**Finding the pressure that gave Mg2Sn (antifluorite) a set entropy at 298 K**

The question was at which pressure the entropy at 298 K of Mg2Sn (antifluorite) came to 35.3 J/(K·mol of atoms), within 0.1 J/(K·mol of atoms). This was answered by PET-OMAD-S calculations in UPET 0.3.1. The runs were limited to 0, 0.5, 1 and 1.5 GPa. No other settings were possible.

The first run, at 1.5 GPa, gave 34.5 J/(K·mol of atoms).

The result of the first run, made at an end of the range of settings, was too low. That left only the settings on one side. 0.5 GPa was tried next and gave 35.3 J/(K·mol of atoms).

This result was close enough to the target of 35.3 J/(K·mol of atoms), within the tolerance, and the search was finished.